At which strain along [001] under uniaxial stress does the volume per atom of Zr2CoSi2 (C2/m) reach 15.61 Å³, within 0.01 Å³? This is answered with PBEsol calculations in Quantum ESPRESSO 7.5. The available settings are -1.5, -0.75, 0, +0.75 and +1.5 %. Runs at other values are not possible.

We start at −1.5 % and obtain 15.48 Å³.

The value so far is too low. Since stretching a crystal usually gives it more volume, the next setting should lie on the side that corrects this, so the next run uses 0 %. It gives 15.59 Å³.

Not far enough yet. The next setting, +0.75 %, lies further in the same direction and gives 15.65 Å³.

Since 0 % and +0.75 % are adjacent settings and the target 15.61 Å³ lies between their results, the search cannot go further. Neither result is within the tolerance. The closer is 0 %, giving 15.59 Å³. A linear estimate between the two places the target at roughly +0.25 %.

For reference, here are the runs described above, listed in the order they were done.

<table>
<tr><th>strain (%)</th><th>volume per atom (Å³)</th></tr>
<tr><td>−1.5</td><td>15.48</td></tr>
<tr><td>0</td><td>15.59</td></tr>
<tr><td>0.75</td><td>15.65</td></tr>
</table>